For WMoTe4 (sheet), the task is to tune the share of Te replaced by As until the work function is 4.41 eV, within 0.01 eV. Each setting is calculated with PBEsol in VASP. Only the settings 0, 4.17, 6.25 and 12.5 % are available for runs.

The search begins at 6.25 %, with a result of 4.36 eV. This is too low. A single run says nothing about which way the value moves, so we tried 4.17 % as well and got 4.41 eV. This lies close enough to the target value of 4.41 eV, so no further runs are needed.